The question is which of 10 crystals of space group P4/mmm that contain niobium has a maximum zone-centre phonon frequency without LO shift of 197.9 cm⁻¹. A tolerance of 20.0 cm⁻¹ is allowed. Each candidate is calculated one at a time with LDA in GPAW.

Each candidate's volume per atom was calculated before. The values are listed here.

\begin{tabular}{lr}
\hline
candidate & volume per atom (Å³) \\
\hline
Ta3Nb & 17.165 \\
NbAlCo2 & 12.123 \\
NbAlRu2 & 14.044 \\
K2TaNbO6 & 12.251 \\
NbAlRh2 & 13.981 \\
NbIr & 15.204 \\
NbMo3 & 15.438 \\
ZrNbC2 & 11.523 \\
NbW3 & 15.691 \\
NbAlIr2 & 14.175 \\
\hline
\end{tabular}

For crystals of space group P4/mmm that contain niobium, volumes per atom and maximum zone-centre phonon frequencies without LO shift mostly move in opposite directions in earlier results. So a larger volume per atom points to a lower maximum zone-centre phonon frequency without LO shift. The choice follows this rule.

We start with NbAlRh2. The result is 343.3 cm⁻¹. The result lies above the target. So we move to a larger volume per atom. NbIr, with 15.204 Å³, gives 210.1 cm⁻¹. The result meets 197.9 cm⁻¹. So this crystal is the answer.